# Finding the biaxial strain in the (0001) plane that gives MgCdSn2O6 (R3) the wanted mean nearest-neighbour distance

I want to know at which biaxial strain in the (0001) plane the mean nearest-neighbour distance of MgCdSn2O6 (R3) comes to 2.077 Å, within 0.002 Å. To find out, I run SevenNet-l3i5 calculations in SevenNet. The settings at which I am able to carry out runs are -2, -1, 0, +1 and +2 %.

I begin at 0 %, which gives 2.095 Å. My result is too high at this point. Since stretching a crystal usually moves its atoms apart, the next setting should be -1 %. It gives 2.085 Å. From the last two runs, a straight line suggests about -1.8 %. I take -2 %, the nearest available setting, which gives 2.076 Å. With this I have reached 2.077 Å within the tolerance, after three runs in all.